Among 11 crystals with the rock-salt structure, one with a band gap of 7.7 eV, to within 0.3 eV, is sought. Each candidate is calculated in turn with G0W0@PBEsol in VASP. Geometries were taken from a prior relaxation with PBEsol.

The candidates and their known mean atomic masses are:

```
candidate  mean atomic mass (u)
KF                           29
BaSe                        108
NaF                          21
CsCl                         84
CsF                          76
CsBr                        106
BaTe                        132
PbS                         120
CsI                         130
RbF                          52
LiF                          13
```

The choice among crystals with the rock-salt structure is guided by earlier results. Within crystals with the rock-salt structure, a higher mean atomic mass mostly comes with a smaller band gap.

RbF comes first and gives a band gap of 9.1 eV.

Too high, so the search moves to a higher mean atomic mass. CsF, with 76 u, gives 8.4 eV.

A straight line through the last two results puts the target at a mean atomic mass of about 100 u. CsBr comes nearest among those left, at 106 u, and gives 6.8 eV.

Linear estimation places the target at a mean atomic mass near 89 u. Among the candidates left, CsCl lies nearest, at 84 u, and its result is 7.6 eV.

The crystal matches the target of 7.7 eV. The search ends after four runs.